The aim was to find the thickness of a film with (11-20) faces at which the mean nearest-neighbour distance of TiTaAlC (R3m) reached 2.2603 Å, within 0.0010 Å. This was determined by calculations with PET-MAD-S 1.6 in UPET. The calculations were restricted to 4.6, 6.1, 7.7 and 9.2 Å, and no other settings were available.

At 7.7 Å, the initial calculation yielded 2.2565 Å. The result fell short of the target. With only one run, the direction of change was not yet known, so a further run was made at 4.6 Å, which gave 2.2324 Å. The change had been in the wrong direction, so a run at 9.2 Å, on the other side, followed and gave 2.2607 Å. The value was within the tolerance, so the search concluded after three runs.